## Finding a crystal with a wanted width of the top valence band among crystals with the cubic perovskite structure that contain oxygen

The task is to find which of 10 crystals with the cubic perovskite structure that contain oxygen comes to a width of the top valence band of 1.01 eV, allowing 0.01 eV. The candidates are calculated with r2SCAN in the unnamed code, one at a time. From previous calculations, the volume per atom is known for all of the candidates. These values are collected in the table.

\begin{tabular}{lr}
\hline
candidate & volume per atom (Å³) \\
\hline
SrTiO3 & 11.93 \\
KTaO3 & 12.70 \\
BaZrO3 & 14.87 \\
KNbO3 & 12.76 \\
BaSnO3 & 14.10 \\
CaTiO3 & 11.43 \\
PbTiO3 & 12.19 \\
NaNbO3 & 12.31 \\
BaTiO3 & 12.74 \\
LaAlO3 & 10.86 \\
\hline
\end{tabular}

Earlier results for crystals with the cubic perovskite structure that contain oxygen show that those with a larger volume per atom mostly have a lower value of the width of the top valence band. This was used to guide the choice of candidates.

Starting with BaZrO3, the width of the top valence band comes out as 0.90 eV. This is too low, so the next candidate has a smaller volume per atom: BaSnO3, with 14.10 Å³. It gives 1.00 eV. This is within the tolerance of the target, so this crystal is the one that was looked for.